**Finding the share of Zr replaced by Hf at which ZrN (rock salt) reaches a target Debye temperature**

For ZrN (rock salt), which share of Zr replaced by Hf brings the Debye temperature to 561.49 K? We accept a result within 8.00 K. Calculations are done with PET-OMat-S, using UPET 0.3.1. The available settings are 0, 25, 50, 75 and 100 %. No other values can be run.

The search begins at 0 %, where the value is 610.90 K. The first run used the setting at one end of the range, and its value came out too high. Only settings on one side remain, so 50 % is next. It gives 516.84 K. From the last two runs, a linear estimate gives about 26 %. The closest setting we can use is 25 %. This gives 559.18 K. This meets the target of 561.49 K. The search took three runs.